# Finding the share of Se replaced by S at which SiSe2 (Ibam) attains a chosen lattice parameter c

The aim here is to find at which share of Se replaced by S the lattice parameter c of SiSe2 (Ibam) comes to 5.67 Å, within 0.02 Å. I answer this with PBE+D3(BJ) calculations in GPAW. Calculations can be carried out only at the following settings: 0, 25, 50, 75 and 100 %.

I started the search at 100 %, which gave 5.53 Å.

My first run, at an end of the range of settings, fell short of the target. With every remaining setting on one side of it, I continued with 50 % and obtained 5.67 Å.

This is close enough to 5.67 Å to fall within the tolerance, so no further runs were needed.